To find the strain along [110] under uniaxial stress that gives CdS (zinc blende) a volume per atom of 25.68 Å³ (within 0.01 Å³), I ran the unnamed code with HSE06 at several settings. We can only run it at 0, +1, +2 and +3 %.

The first run, at +2 %, gave 25.62 Å³. The value so far is too low. We know that stretching a crystal usually gives it more volume. So I tried +3 % next. It gives 25.68 Å³. This lies within the tolerance of the target. The search took two runs.